Among 8 crystals of space group P-42m, a crystal with a minimum direct gap of 3.098 eV, within 0.100 eV, is sought. Each candidate is calculated in turn with LAK using VASP. The crystal structures had been relaxed beforehand with PBEsol.

Each candidate is listed below with its mean atomic mass, which is already known.

```
candidate  mean atomic mass (u)
ZrHf3O8                      63
ScAlGa2N4                    33
In5CuSe8                     91
YAlGa2N4                     39
ScAl2InN4                    34
ScAl2GaN4                    28
Ga5CuSe8                     75
YAl2GaN4                     34
```

Among crystals of space group P-42m, those with a higher mean atomic mass have mostly had a smaller minimum direct gap in earlier results, and the search uses this as a guide. For Ga5CuSe8, the first candidate, the minimum direct gap comes out as 1.270 eV. The result is too low. The next candidate, YAlGa2N4, has a lower mean atomic mass (39 u) and gives 3.046 eV. The search ends here, since this crystal meets the target within the tolerance.